Which of 10 crystals of space group Fdd2 has a maximum atomic spin moment of 6.7 μB, within 0.1 μB? Candidates are calculated one by one, using PBE+U in VASP 6.6.1.

The volume per atom of each candidate is known from earlier calculations and is listed below.

```
candidate	volume per atom (Å³)
NaTiNi2F10	13.70
SrV2P2O10	11.93
MnAg2Si2O6	14.50
SrVOF4	13.89
V2MnAs2O10	12.19
BaCrOF4	14.84
CaV2As2O10	12.57
Mn2Mo2O7	14.09
Eu2YSi2Ge3	23.61
K2MnC2O6	16.35
```

In crystals of space group Fdd2, earlier calculations show the maximum atomic spin moment tending to be larger when the volume per atom is larger. Candidates are chosen with this in mind.

The first candidate is SrVOF4, with a maximum atomic spin moment of 1.1 μB. This is below the target, so a crystal with a larger volume per atom was chosen next: Eu2YSi2Ge3, whose volume per atom is 23.61 Å³. It gives 6.7 μB. This crystal fits the target, and the search stops here.